For Mn3ZnAl5Cu3 (P4mm), we seek the strain along [100] under uniaxial stress that brings the volume per atom to 12.708 Å³, allowing a deviation of 0.004 Å³. The values come from VASP 6.6.1 calculations with PBEsol. Calculations are available at -1.6, -0.8, 0, +0.8 and +1.6 % and at no other settings.

The search opens with a run at +0.8 %, which gives 12.730 Å³.

With the current result too high, the next step follows from the fact that stretching a crystal usually gives it more volume. That step is 0 %, and its value is 12.706 Å³.

This lies within the tolerance of the target, and the search ends after two runs.